We are looking among 9 crystals of space group Pm that contain sulfur for one with an effective electron mass of 0.76 mₑ, give or take 0.03 mₑ. Each candidate is calculated separately with PBEsol in SIESTA 5.4.2. Structure relaxation was done first, with PBE, and the values here build on those structures. Earlier calculations provide the band gap for every candidate, listed in the following table.

| candidate | band gap (eV) |
|---|---|
| Mg5ZnSe5S | 2.206 |
| Zn8TeSe3S4 | 0.762 |
| Zn7CdTeSe3S4 | 0.679 |
| Zr2As3PS12 | 0.850 |
| ZnCd7TeSe3S4 | 0.496 |
| Zr2AsP3S12 | 1.193 |
| Zn7HgSe4S4 | 1.125 |
| Zn4Cd4TeSe3S4 | 0.459 |
| ZrAsPS6 | 1.105 |

Earlier results for crystals of space group Pm that contain sulfur show that those with a larger band gap mostly have a larger effective electron mass. We use this to choose the next candidate. For ZnCd7TeSe3S4, the first candidate, the effective electron mass is 0.08 mₑ. Too low, which points to a larger band gap. Zr2AsP3S12, at 1.193 eV, gives 0.76 mₑ. The search stops with this crystal, since it is the one we were looking for.